### Screening crystals that contain platinum for a given electronic permittivity

Among 11 crystals that contain platinum, one is sought whose electronic permittivity equals 20.8 within 0.6. Each candidate is calculated in turn with PBE in the unnamed code.

The following table summarizes the minimum direct gap of the candidates, as obtained in earlier calculations.

```
candidate	minimum direct gap (eV)
Cs2PtCl6 (Fm-3m)	2.0
CsRbPtBr3Cl3 (R3m)	1.7
HfPtSi (half-Heusler)	2.1
CsTlPtBr3Cl3 (R3m)	1.6
Cs2PtF6 (P-3m1)	2.7
Rb2PtF6 (P-3m1)	2.6
Ag2PtF6 (P-3m1)	2.1
HfPtSn (half-Heusler)	1.9
CsKPtBr3Cl3 (R3m)	1.7
K2PtF6 (P-3m1)	2.5
TiPtSn (half-Heusler)	1.4
```

For crystals that contain platinum, earlier results show a general trend: where the minimum direct gap is larger, the electronic permittivity is mostly lower. This trend guides the choice. The first calculation is made for Rb2PtF6 and yields 2.3. Since the result is below the target, a crystal with a smaller minimum direct gap is chosen next. This is TiPtSn, whose minimum direct gap is 1.4 eV, and its result is 20.7. This is close enough to the target of 20.8, and the search among the crystals ends here.